Target: a density of 10.8 g/cm³ for WMoSiC (P3m1), within 0.1 g/cm³. The setting varied is biaxial strain in the (0001) plane, and the density is calculated with PBE using VASP. Only the following settings can be checked: -2, -1, 0, +1 and +2 %.

At +1 %, the starting point, the result is 10.3 g/cm³. Current result: too low. It is known that stretching a crystal usually lowers its density. That points to 0 %, which gives 10.5 g/cm³. The last step went the right way but not far enough, so −1 %, further on, is next. It gives 10.6 g/cm³. From the last two points, a linear estimate places the target at about −3.0 %. The run at −2 %, the closest setting, returns 10.8 g/cm³. With 10.8 g/cm³ at −2 %, the target is reached in four runs.